Matching a wanted heat capacity at 300 K within a set of crystals with the rock-salt structure

To find a crystal with a heat capacity at 300 K of 26.4 J/(K·mol of atoms), within 0.2 J/(K·mol of atoms), among 9 crystals with the rock-salt structure, we calculate the heat capacity at 300 K of the candidates one by one, with PET-OMAD-S in UPET 0.3.1.

We already know the mean atomic mass of all candidates, as follows.

| candidate | mean atomic mass (u) |
|---|---|
| NaF | 21.0 |
| CsCl | 84.2 |
| NaBr | 51.4 |
| CsF | 76.0 |
| LiF | 13.0 |
| RbF | 52.2 |
| ZrN | 52.6 |
| CaO | 28.0 |
| KF | 29.0 |

Earlier results for crystals with the rock-salt structure show that those with a higher mean atomic mass mostly have a higher heat capacity at 300 K, and this guides the choice.

First we calculate CsF and obtain 25.8 J/(K·mol of atoms). Too low. The next candidate, CsCl, has a higher mean atomic mass of 84.2 u and gives 26.5 J/(K·mol of atoms). So this is the crystal in question, and no further candidates need to be checked.